Search for the pressure that brings the change in volume per atom of BaPbH6 (R-3m) to -17.199 %, within 0.900 %. The values are calculated with PBEsol in Quantum ESPRESSO. The calculations can be done at 4, 8, 12 and 16 GPa and at no other setting.

Start at 16 GPa. Result: -23.432 %.

A value that is too low at an end setting leaves one direction open. The search takes that direction. 12 GPa gives -19.799 %.

Draw a straight line through the last two results. It meets the target at roughly 9.1 GPa. Next run: 8 GPa, giving -15.257 %.

No setting reaches -17.199 % within the tolerance. The two neighbouring settings 8 GPa and 12 GPa give results on either side of it. Of these, 8 GPa is closer, with -15.257 %. Drawing a straight line between the results gives roughly 9.7 GPa.